Setting the share of Ta replaced by Nb for a given density of TaNO (C2/m)

Sought is the share of Ta replaced by Nb at which TaNO (C2/m) has a density of 9.021 g/cm³ (within 0.200 g/cm³). Calculations with LDA in SIESTA are used for this. The runs are restricted to 0, 25, 75 and 100 %.

The search is started at 100 %, where 5.141 g/cm³ results. Too low a value was returned by the first run, made at an extreme setting. This left settings on a single side, of which 25 % was taken next. It gave 7.960 g/cm³. The search is continued in the same direction, to 0 %. This gives 8.905 g/cm³. The target of 9.021 g/cm³ is reached within the tolerance. No further settings were tried.